Locating a specified band gap among crystals of space group R3

The search covers 10 crystals of space group R3 and stops at one whose band gap is 6.221 eV, within 0.200 eV. Calculations use HSE06 in VASP, one candidate per run. A prior relaxation with PBE provided the crystal structures for these calculations. The known mean atomic mass of the candidates is as follows.

```
candidate      mean atomic mass (u)
Li2PbTeO6                        44
Y3GaO6                           43
NaLiTa2O6                        49
Mg2HfSiO6                        35
Li2NbSbO6                        32
TaNbCu2O6                        50
MgZnCd2Sn4O12                    49
Al3GaO6                          25
CaSc2HfO6                        40
LuAl2GaO6                        39
```

The choice of candidate follows a trend from earlier results for crystals of space group R3: where the mean atomic mass is higher, the band gap is mostly smaller. The first candidate is TaNbCu2O6, with a band gap of 1.719 eV. The result is too low, so the next candidate has a lower mean atomic mass: Li2NbSbO6, with 32 u. It gives 4.084 eV. To raise the result, the search moves to a lower mean atomic mass, choosing Al3GaO6 (25 u). Its result is 6.399 eV. The value meets the target 6.221 eV within the tolerance, so this crystal is the result of the search.